Calculations with PBEsol in Quantum ESPRESSO, one candidate at a time, are to find which of 11 crystals that contain magnesium has a volume per atom of 22.947 Å³ within 0.500 Å³. Each candidate's mean atomic mass, known beforehand, is given below.

| candidate | mean atomic mass (u) |
|---|---|
| Mg3GaN (Pm-3m) | 31.3 |
| MgZn2CdO4 (R3m) | 41.4 |
| Mg3AsP (Pmm2) | 35.8 |
| Mg3Cu3P4 (P-43m) | 38.7 |
| YMgTl (P-62m) | 105.9 |
| MgSc4ZnSe8 (F-43m) | 64.4 |
| La2MgTl (Heusler) | 126.6 |
| Mg3Pb5SeS7 (R3m) | 88.3 |
| MgZn3S4 (Pm-3m) | 43.6 |
| Sr2CaMgCu4As4 (C2/m) | 66.1 |
| MgCrO4 (I4_1/amd) | 23.4 |

Among crystals that contain magnesium, a higher mean atomic mass has mostly come with a larger volume per atom in earlier results, which guides the selection.

The calculation for Mg3Cu3P4, taken first, yields 17.384 Å³. Since the result is too low, Sr2CaMgCu4As4 is taken next, with its higher mean atomic mass of 66.1 u. It gives 19.670 Å³. Drawn through the last two results, a straight line meets the target at a mean atomic mass of about 105.4 u. Nearest among those left is YMgTl, at 105.9 u. It yields 24.629 Å³. A linear estimate from the last two results places the target near a mean atomic mass of 92.4 u. The closest remaining candidate is Mg3Pb5SeS7 (88.3 u), which gives 22.850 Å³. The crystal sought is thus found, its value meeting the target of 22.947 Å³ within the tolerance.